Which of 13 crystals that contain oxygen reaches an electronic permittivity of 4.4, within 0.2? To answer this, the electronic permittivity is computed with PBE+D3(BJ) in VASP 6.6.1 for one candidate at a time.

Each candidate's band gap has been calculated before, and the table below summarizes these results.

```
candidate,structure,band gap (eV)
SiGeCO2,C222_1,2.124
CaH2O2,P-3m1,4.312
MgGeO3,P4mm,1.320
Sb2IBrO2,P4mm,1.235
MgZnH4O4,C2/m,3.028
MgH2O2,P-3m1,4.526
InBrO,Pmmn,2.057
AlHO2,Cmc2_1,5.470
Sb2AsPO8,Pm,2.980
AlGaO3,R3m,1.935
LaYI2O2,Imma,3.540
In2BrClO2,Pmm2,2.093
TlSbO2,P4mm,1.136
```

The choice is guided by earlier results for crystals that contain oxygen, where the electronic permittivity is mostly lower when the band gap is larger.

Starting the search, Sb2AsPO8 is calculated first and gives 4.1. This is too low, so the next candidate should have a smaller band gap. The choice is SiGeCO2, whose band gap is 2.124 eV, and it gives 4.4. This crystal satisfies the target within the tolerance, which ends the search after two runs.